### Searching over pressure for a target lattice parameter a in Sr3BiAs (Pm-3m)

For Sr3BiAs (Pm-3m), we look for the pressure that gives a lattice parameter a of 5.588 Å (within 0.010 Å). Calculations with PET-OMat-S+D3(BJ) in UPET 0.3.1 will tell us. We can only run the calculation at a fixed set of settings. These are 0, 1.5, 3 and 4.5 GPa.

First try: 0 GPa. This gives 5.808 Å.

We are too high at the moment. Recall that pressure usually shortens the lattice parameters. This points us to 3 GPa, which gives 5.650 Å.

A linear estimate from the last two runs puts the target near 4.2 GPa. We take the closest setting we have, 4.5 GPa. The result is 5.588 Å.

This is within the tolerance, and the search ends. In total we made three runs.